The task is to find a crystal with an effective electron mass of 0.375 mₑ among 10 crystals that contain germanium. A result within 0.010 mₑ counts. We run LDA in SIESTA, one candidate at a time. The structures used here were not relaxed with the same method. They had been relaxed with rVV10 first. We already know the band gap of every candidate from earlier calculations. Here they are.

| candidate | structure | band gap (eV) |
|---|---|---|
| GeBi2Sb2S7 | P3m1 | 0.422 |
| GeBiSbTe4 | R-3m | 0.363 |
| ScGe2SbTe5 | P3m1 | 0.414 |
| GeO | Cmce | 1.712 |
| GeSnBr4 | P4/nmm | 1.306 |
| GeSb2Te2S2 | R3m | 0.541 |
| GeSnSb4S8 | R-3m | 0.357 |
| ZnGeSn2O4 | P4/nmm | 0.678 |
| GeBi2Te4 | R-3m | 0.523 |
| Ge2SeS | Amm2 | 0.635 |

In earlier results for crystals that contain germanium, band gap and effective electron mass mostly rise together. So we pick candidates by their band gap.

We start with GeBiSbTe4. The result is 0.097 mₑ. To bring the value up, the next candidate has a larger band gap: GeO (1.712 eV). The result is 0.382 mₑ. The search ends here. GeO comes out at 0.382 mₑ, which meets the target of 0.375 mₑ.